Among 10 crystals that contain rhenium, we seek one with a formation energy of -0.419 eV/atom within 0.020 eV/atom. The formation energy is calculated for one candidate at a time with PBE+D3(BJ) in VASP.

For each candidate, the volume per atom has been determined in earlier calculations. These values are collected below.

| candidate | structure | volume per atom (Å³) |
|---|---|---|
| TiReSe4 | P2_1/m | 20.3 |
| TaReMo2S8 | Imm2 | 17.5 |
| Re4Se3S5 | Pm | 18.3 |
| NbRe3Se2S6 | P3m1 | 17.8 |
| TiReMo2S8 | Imm2 | 17.3 |
| Re2W2TeSe3S4 | Pm | 19.0 |
| ReMoSe4 | P2_1/m | 20.0 |
| ReWSe2S2 | P3m1 | 18.3 |
| VReSe4 | P-6m2 | 19.0 |
| ReW3Se2S6 | Cm | 17.8 |

For crystals that contain rhenium, prior data suggest that the volume per atom and the formation energy rise together: a larger volume per atom mostly coincides with a higher formation energy. This relation is used to guide the search.

Calculation of the formation energy of TaReMo2S8, the first candidate, gives -1.007 eV/atom.

The result being too low, the search proceeds to ReMoSe4, whose volume per atom of 20.0 Å³ is larger. It returns -0.418 eV/atom.

With this result, the desired crystal has been found after two runs in total.